### HfGeSn2O8 (Cmm2): reaching a target uniaxial stress by varying the strain along [100] under uniaxial stress

The task is to find the strain along [100] under uniaxial stress at which HfGeSn2O8 (Cmm2) has a uniaxial stress of −9.741 GPa. A deviation of 0.900 GPa is allowed. Each run uses MACE-MPA-0 in MACE 0.3.16. The calculations can be done only at -3, -1.5, +1.5 and +3 %.

We begin with +1.5 %. This gives 4.349 GPa. Our value is too high. It is known that more stretching needs more tensile stress. This points to −1.5 % as the next setting. With −1.5 %, the value is −4.662 GPa. Draw a straight line through the last two results. It meets the target near −3.2 %. The closest setting we can use is −3 %, which gives −9.580 GPa. This value is close enough to the target. No further runs are needed.